# The formation energy of LiSbS2 (P2_1/m) as a function of share of S replaced by Se

Using PET-OMat-S in UPET 0.3.1, we search for the share of S replaced by Se that gives LiSbS2 (P2_1/m) a formation energy of -0.6323 eV/atom, within 0.0020 eV/atom. Calculations were possible only at 0, 25, 50 and 75 %.

We start at 0 %, which gives -0.6607 eV/atom. Because the starting setting was already at the edge of the range, a result that is too low leaves the search with only one direction to move in. Trying 50 % next gives -0.6321 eV/atom. That is close enough to the target of -0.6323 eV/atom, and the search stops after two runs. Interpolation between the runs puts the point of exactly -0.6323 eV/atom at about 49.7 %.